Among 9 crystals of 5 elements, a crystal with a formation energy of -3.2283 eV/atom, within 0.1000 eV/atom, is sought. Calculations with WC in SIESTA 5.4.2 are carried out for one candidate after another. The following table lists the candidates together with their volume per atom, taken from earlier calculations.

| candidate | structure | volume per atom (Å³) |
|---|---|---|
| HfTiSiGeO8 | I-4m2 | 10.655 |
| MgSc4HfIn2O12 | C2 | 14.103 |
| Ta2W2Te6SeS | Pm | 24.122 |
| Zr2HfTiS6O2 | C2 | 21.279 |
| BaSrTiVO6 | Pmmm | 11.929 |
| Al2Ga3InAs5N | Cm | 21.699 |
| ZnCu2GeSe2S2 | Pmn2_1 | 20.335 |
| Zr2HfTiS4O4 | C2 | 17.577 |
| Ta4Nb2AsPC4 | Cm | 13.994 |

A trend known from earlier results for crystals of 5 elements was used: a larger volume per atom mostly goes with a higher formation energy.

Zr2HfTiS4O4 is calculated first. A formation energy of -2.2901 eV/atom is obtained. A crystal with a smaller volume per atom is required, as the last value is too high. MgSc4HfIn2O12, whose volume per atom is 14.103 Å³, yields -2.8906 eV/atom. A straight line through the last two results puts the target at a volume per atom of about 12.149 Å³. Of the remaining candidates, BaSrTiVO6 comes closest with 11.929 Å³, and it gives -3.1898 eV/atom. The target -3.2283 eV/atom is thereby met, so this crystal was taken as the one looked for.